Here we search 10 crystals of four elements for an effective electron mass of 1.3 mₑ, allowing 0.1 mₑ either way. Every calculation is a PBE run in VASP 6.6.1, made for one candidate before moving on. The crystal structures had been relaxed beforehand with r2SCAN.

Earlier calculations have provided the band gap for every candidate. These are collected in the following table.

| candidate | structure | band gap (eV) |
|---|---|---|
| Sr2VInO6 | Fm-3m | 1.640 |
| Ba2HfTiO6 | P4/mmm | 2.338 |
| ZnAg2SnS4 | Pmn2_1 | 0.444 |
| Sr2WTeO8 | I-4 | 3.130 |
| CsAgMoS4 | F-43m | 1.850 |
| LuScSi2O7 | C2 | 4.672 |
| MgCd3HgSe5 | Cm | 0.513 |
| Ba3Hf2TiO9 | P-3m1 | 2.632 |
| ZrZnCu2Se4 | I-42m | 0.786 |
| Ba3HfTi2O9 | P-3m1 | 2.150 |

Among crystals of four elements, a larger band gap has mostly gone with a larger effective electron mass in earlier results, and this guides which candidate to try.

Take Sr2VInO6 first. Its calculated effective electron mass is 2.2 mₑ.

That is too high, so we turn to a crystal with a smaller band gap: ZnAg2SnS4, whose band gap is 0.444 eV. It gives 0.1 mₑ.

A linear estimate from the last two results points to a band gap of roughly 1.127 eV. Among those not yet tried, ZrZnCu2Se4 lies nearest with 0.786 eV, and we obtain 0.6 mₑ.

After three runs, the position is as follows. The search rule and the values already obtained place the wanted band gap between 0.786 eV and 1.640 eV, yet no remaining candidate lies within those limits. The nearest we came was ZrZnCu2Se4, with 0.6 mₑ.